### Minimum direct gap of HfSi4GeN8 (Pm) as a function of biaxial strain in the (001) plane

For HfSi4GeN8 (Pm), the minimum direct gap is to be brought to 2.97 eV, within 0.01 eV, by choice of biaxial strain in the (001) plane. Each run is a calculation with PBEsol in the unnamed plane-wave code. The calculations are restricted to the settings -2.4, -1.2, 0, +1.2 and +2.4 %.

The search begins at -2.4 %, where the value is 2.53 eV. The first run lies at a limit of the range, and its result is too low. Only one direction is left. The run at -1.2 % gives 2.70 eV. A straight line through the last two runs reaches the target at about +0.7 %. The nearest available setting is +1.2 %, which gives 2.93 eV. The value moved toward the target but did not reach it. Going further, to +2.4 %, gives 2.99 eV. The search ends without a match. The neighbouring settings +1.2 % and +2.4 % give results on either side of 2.97 eV, and both lie outside the tolerance. The nearer of the two is +2.4 % (2.99 eV). Linear interpolation places the target at about +2.0 %.

The complete sequence of runs is given in the following table.

| strain (%) | minimum direct gap (eV) |
|---|---|
| -2.4 | 2.53 |
| -1.2 | 2.70 |
| 1.2 | 2.93 |
| 2.4 | 2.99 |